At what strain along [1-100] under uniaxial stress does the mean nearest-neighbour distance of NbMoSe2S2 (P3m1) reach 2.4713 Å, within 0.0006 Å? Calculations with PBE+D3(BJ) in VASP answer this. Runs are possible only at -1.5, -1, -0.5 and 0 %.

At 0 %, the result is 2.4750 Å. Current value: too high. Because stretching a crystal usually moves its atoms apart, we move to -1 %. Result: 2.4676 Å. A straight line through the last two runs reaches the target near -0.50 %. The nearest available setting is -0.5 %, which gives 2.4715 Å. This is within the tolerance. The search ends.

Here are all the runs, in the order they were done.

| strain (%) | mean nearest-neighbour distance (Å) |
|---|---|
| 0 | 2.4750 |
| -1 | 2.4676 |
| -0.5 | 2.4715 |